### Matching a required formation energy within a set of crystals that contain magnesium

This record covers a search among 11 crystals that contain magnesium for a formation energy of -2.942 eV/atom within 0.100 eV/atom. The formation energy of each candidate was calculated individually, using PBE in Quantum ESPRESSO. Earlier calculations had given the following values of volume per atom for the candidates.

| candidate | structure | volume per atom (Å³) |
|---|---|---|
| Li3Mg2In2Ni | P-4m2 | 17.320 |
| LaMg2 | cubic Laves | 28.302 |
| MgF2 | rutile | 11.376 |
| MgSeO | R3 | 15.196 |
| MgHf2ZnO6 | R3 | 11.819 |
| MgPdPt2N3F3 | Pm | 13.750 |
| Mg2CrO4 | I4/mmm | 10.553 |
| MgCu3O4 | P-43m | 11.852 |
| Mg3Zn2O5 | R-3m | 9.837 |
| MgAlGaSe4 | R3m | 24.626 |
| MgZn5O6 | Cm | 12.303 |

The candidates were ordered using a trend found in earlier results for crystals that contain magnesium: those with a larger volume per atom mostly had a higher formation energy. The initial candidate, MgF2, yielded a formation energy of -3.528 eV/atom. Since the value fell short of the target, MgSeO was chosen for its larger volume per atom of 15.196 Å³. The result was -1.314 eV/atom. A straight line through the last two results put the target at a volume per atom of about 12.387 Å³. Of the remaining candidates, MgZn5O6 came nearest (12.303 Å³) and gave -1.621 eV/atom. Too high. The next candidate, MgHf2ZnO6, had a smaller volume per atom (11.819 Å³) and gave -2.903 eV/atom. The requirement was met, and no further crystals were examined.